In this section, 13 crystals that contain tantalum were searched for one with a maximum zone-centre phonon frequency without LO shift of 639 cm⁻¹ to within 10 cm⁻¹. The runs were made one after another with PET-MAD-S 1.6 in UPET.

For each candidate, the bulk modulus was available from previous calculations, as the table shows.

| candidate | bulk modulus (GPa) |
|---|---|
| TiTaVSi6 (P2) | 158 |
| HfTa3C4 (P4/mmm) | 245 |
| TaW3 (Ama2) | 227 |
| K6TaNbSe8 (R3) | 17 |
| Ta5NbN3 (Cm) | 239 |
| ZrTaSi2 (Pmmm) | 128 |
| Hf3TaSi3Ge (Pm) | 154 |
| Zr2TaNb2N5 (R3m) | 232 |
| Zr2Ta4WC7 (Cm) | 255 |
| Zr2TaC2N (I4/mmm) | 220 |
| TaMoAs3 (C2/m) | 108 |
| Ta4Nb4As3P5 (Pm) | 167 |
| TaNbSi2 (R-3m) | 154 |

For crystals that contain tantalum, earlier work had found that the maximum zone-centre phonon frequency without LO shift tended to be higher when the bulk modulus was higher. This served as a guide in choosing candidates.

1. Starting with Ta5NbN3, the calculation gave 590 cm⁻¹.
2. This was too low, so a crystal with a higher bulk modulus was taken next: Zr2Ta4WC7, whose bulk modulus was 255 GPa. It gave 639 cm⁻¹.

This crystal was therefore the one sought, and the search ended after two runs.